The question was at which strain along [001] under uniaxial stress the volume per atom of In2TeS (Fmmm) reaches 29.72 Å³, within 0.03 Å³. We answered it with PET-MAD-S 1.6 calculations in UPET 0.3.1. The possible settings were -1.6, -0.8, 0, +0.8 and +1.6 %, and runs were restricted to these.

We started at 0 %, which gave 29.94 Å³. Because stretching a crystal usually gives it more volume and the last result was too high, the next setting followed directly: -0.8 %. Its run gave 29.82 Å³. From a linear estimate through the last two runs, the target lay at about -1.47 %. We ran the nearest available setting, -1.6 %, and got 29.70 Å³. The value was within the tolerance, so we stopped after three runs.